Which strain along [110] under uniaxial stress gives CsSnIBr2 (P4/mmm) a band gap of 1.53 eV? A deviation of up to 0.01 eV is accepted. The band gap is calculated with B3LYP in PySCF. The geometries come from an earlier relaxation with r2SCAN. Calculations can be done for -2, -1, 0, +1 and +2 % and for no other setting.

The first setting tried is 0 %. It yields 1.51 eV. That is too low. One run does not show which way to go, so we try −2 %. This gives 1.46 eV.

A straight line through the last two results points to +0.8 %. The nearest setting we can use is +1 %. It gives 1.53 eV. So +1 % is the answer. It gives 1.53 eV, within tolerance.